The aim is to find, among 12 crystals of space group Immm that contain nitrogen, one with a longitudinal speed of sound of 6.31 km/s within 0.20 km/s. Candidates are calculated one by one using MACE-MPA-0 in MACE 0.3.16. The mean atomic mass of each candidate is already known and is listed below.

```
candidate,mean atomic mass (u)
ZrTi4N5,35.3
La3Si2N3O4,48.2
Ti2NbN3,38.4
Ti3CN2,30.6
Zr2VN3,45.9
Lu2In3N5,76.4
ZrHf4N5,87.5
NbCr2N3,39.8
YSc2N3,36.8
GaIn2N3,56.9
Ti4VCN4,31.0
La2TaN3O,73.8
```

Earlier results for crystals of space group Immm that contain nitrogen show that those with a higher mean atomic mass mostly have a lower longitudinal speed of sound, and this guides the choice of the next candidate.

First, ZrTi4N5 is calculated, giving 8.66 km/s. Too high. The next choice is GaIn2N3, whose mean atomic mass of 56.9 u is higher, and it yields 6.21 km/s. At 6.21 km/s, the value for GaIn2N3 is within tolerance, completing the search after two runs.